### The electron affinity of sheets that contain tellurium and the search for a wanted value

The aim of this search is to find which of 15 sheets that contain tellurium has an electron affinity of 4.53 eV, within 0.04 eV. The electron affinity is calculated with LDA in GPAW 26.7.0 for one candidate at a time. All structures entering these calculations had previously been relaxed with rev-vdW-DF2. Earlier calculations provide the band gap of each candidate, and the table below summarises them.

\begin{tabular}{lrr}
\hline
candidate & form & band gap (eV) \\
\hline
WMoTe4 & 3 layers & 0.875 \\
Sb2Te2Se & 2 layers & 0.166 \\
GeBi2Te4 & parallel, Te over a deeper Te & 0.572 \\
Ge2Bi3SbTe8 & 2 layers & 0.508 \\
GeSnTe2 & single layer & 0.765 \\
Sn2TeSe & 2 layers & 0.607 \\
MoTe2 & turned 180°, Te over Te & 1.059 \\
WTeSe & single layer & 1.371 \\
W2Te3Se & 2 layers & 1.007 \\
WTe2 & turned 180°, Te over W & 1.012 \\
GeSnBi4Te8 & single layer & 0.702 \\
Ge4TeSe3 & single layer & 0.989 \\
SnTe & single layer & 0.542 \\
CrSiTe3 & 2 layers & 0.405 \\
PbBi2Te4 & single layer & 0.934 \\
\hline
\end{tabular}

The choice was guided by a trend seen in earlier results for sheets that contain tellurium, namely that a larger band gap mostly comes with a smaller electron affinity.

The search begins with SnTe, for which the calculation gives 4.02 eV.

With the result too low, Sb2Te2Se is chosen next for its smaller band gap of 0.166 eV. It gives 4.95 eV.

By a linear estimate from the last two runs, the target lies at a band gap of about 0.336 eV. The calculation for the nearest remaining candidate, CrSiTe3 with 0.405 eV, gives 4.83 eV.

With the result too high, Ge2Bi3SbTe8 is chosen next for its larger band gap of 0.508 eV. It gives 4.53 eV.

Since this lies within the tolerance, the crystal in question is the one sought, and the search stops after four runs.